We want the biaxial strain in the (11-20) plane at which BaSi2 (CdI2 type) has a mean nearest-neighbour distance of 2.6629 Å, give or take 0.0020 Å. To find it we run PBEsol calculations with VASP. Now, runs can be done at -1.5, -0.75, 0, +0.75 and +1.5 %, but not at any other setting.

Our opening run at -0.75 % yields 2.6787 Å. What we have so far is too high. Physics helps here: stretching a crystal usually moves its atoms apart. Following that, the next setting is -1.5 %, and it gives 2.6623 Å.

So we have hit the target of 2.6629 Å within the tolerance, and it took two runs in total. Between the runs, an interpolation puts the exact value of 2.6629 Å at about -1.473 %.